Determination of the pressure that yields a target mean nearest-neighbour distance in Au (fcc)

At which pressure does the mean nearest-neighbour distance of Au (fcc) come to 2.8525 Å, within 0.0020 Å? This is determined from EAM calculations carried out in LAMMPS. Only the settings 0, 2, 4 and 6 GPa are accessible to the calculations.

The initial run is made at 0 GPa and yields 2.8850 Å. The current value is too high. It is known that pressure usually brings the atoms closer together. The search therefore moves to 2 GPa, which yields 2.8739 Å. A linear estimate from the last two runs gives about 5.9 GPa. Since 6 GPa is the nearest available setting, it is used next, yielding 2.8534 Å. With this result inside the tolerance, the search ends.